**Selecting from crystals that contain tellurium by volume per atom**

Which of 12 crystals that contain tellurium has a volume per atom of 29.59 Å³, within 0.40 Å³? We calculate the volume per atom with PBEsol in VASP 6.6.1, one candidate at a time. The mean atomic mass of every candidate is already known:

| candidate | structure | mean atomic mass (u) |
|---|---|---|
| Sn2Pb2TeSe2S | Pmmm | 121.18 |
| MgHg3Te4 | Pm | 142.06 |
| AgBiTeCl2 | Cmcm | 103.07 |
| Li3TlTe2Se | P4/mmm | 79.91 |
| Mg2Cd2TeS3 | Pmmm | 62.15 |
| Cd6TeSeS4 | P3m1 | 84.11 |
| K2VAgTe4 | Fddd | 93.43 |
| Cd6TeSe4S | P3m1 | 95.83 |
| LuScTe2 | R-3m | 118.78 |
| Pb3Te2S | I4/mmm | 151.48 |
| Cd3HgTe2SeS | Cm | 113.01 |
| Zn4TeSe3 | P3m1 | 78.25 |

For crystals that contain tellurium, earlier results link a higher mean atomic mass to a larger volume per atom in most cases. The search uses this to pick candidates.

The candidate K2VAgTe4 goes first and gives 32.84 Å³.

Since the value is too high, we choose Zn4TeSe3, whose mean atomic mass is lower at 78.25 u. Its result is 23.77 Å³.

By a straight line through the last two results, the target lies near a mean atomic mass of 87.99 u. Closest among those left is Cd6TeSeS4 with 84.11 u, and it gives 26.79 Å³.

The search ends without a match. The results so far and the search rule place the wanted crystal at a mean atomic mass between 84.11 u and 93.43 u, but no untried candidate falls in that range. The closest result is that of Cd6TeSeS4, at 26.79 Å³.